I search for the pressure at which the minimum direct gap of Zr3Hf2O10 (R-3m) comes to 4.213 eV, accepting a deviation of 0.007 eV. Each run is an r2SCAN calculation in VASP. The geometries come from a prior relaxation with PBE. Only the following settings can be computed: 0, 2.5, 5, 7.5 and 10 GPa.

Starting at 5 GPa, I get 4.236 eV. Since the result is too high and a single run shows no direction, I add a run at 2.5 GPa. It yields 4.200 eV. No setting meets the tolerance. 2.5 GPa and 5 GPa are neighbours and bracket the target of 4.213 eV, yet both miss it. I take 2.5 GPa as the closest, with 4.200 eV, and note that linear interpolation puts the target at about 3.4 GPa.